This section finds, by PBEsol calculations in Quantum ESPRESSO 7.5, the biaxial strain in the (001) plane at which the volume per atom of TiO2 (Pbca) comes within 0.01 Å³ of 10.73 Å³. Calculations are available only at -0.5, 0, +0.5 and +1 %.

Run 1: -0.5 %, result 10.60 Å³.
It is known that stretching a crystal usually gives it more volume. As the value so far is too low, the search continued with +0.5 %. The result was 10.70 Å³.
By a linear estimate from the two latest runs, the target lies at about +0.80 %. The run is made at +1 %, the nearest possible setting, and gives 10.75 Å³.
No setting meets the tolerance. The neighbouring settings +0.5 % and +1 % bracket the target 10.73 Å³, but neither result is close enough. The closest is +1 %, with 10.75 Å³. Linear interpolation between the two results reaches the target at about +0.80 %.